For MgCd2Te3 (P3m1), we search for the biaxial strain in the (0001) plane that gives a band gap of 1.914 eV within 0.006 eV, calculating each setting with HSE06@PBE in GPAW. Before the calculations, all structures were relaxed with a different method, PBEsol. Keep in mind that calculations are available only at -1, 0, +1 and +2 %, so the answer has to be one of these settings.

We start at 0 % and obtain 1.899 eV. This is too low, and one run does not tell us which way to go. A second run at -1 % gives 1.913 eV. This meets the target of 1.914 eV within the tolerance, so no further runs are needed.